Among 10 crystals of space group Cmmm that contain tungsten, we search for one with a longitudinal speed of sound of 4.377 km/s, within 0.100 km/s. Candidates are calculated one at a time with PBE in VASP. From earlier calculations, the candidates have the following mean nearest-neighbour distances.

| candidate | mean nearest-neighbour distance (Å) |
|---|---|
| WMoSi4 | 2.61 |
| HfWO4 | 2.04 |
| Ir2RuWO8 | 1.96 |
| HfW | 2.86 |
| W2MoO9 | 1.91 |
| WMo | 2.74 |
| IrWO4 | 1.99 |
| CrW | 2.60 |
| NbWO4 | 2.01 |
| NbW | 2.80 |

In crystals of space group Cmmm that contain tungsten, earlier results link a larger mean nearest-neighbour distance mostly to a lower longitudinal speed of sound. This trend guides which candidate comes next. The longitudinal speed of sound of WMoSi4, the first candidate, comes out as 7.591 km/s. Too high, so we move to a larger mean nearest-neighbour distance: NbW, with 2.80 Å, gives 5.011 km/s. By a straight line through the two latest results, the target lies near a mean nearest-neighbour distance of 2.85 Å. HfW, at 2.86 Å, is nearest and gives 4.001 km/s. After three runs, the search ends without a match. The results so far and the rule guiding the search place the wanted mean nearest-neighbour distance between 2.80 Å and 2.86 Å, and no untried candidate falls in that range. The closest result was that of HfW, at 4.001 km/s.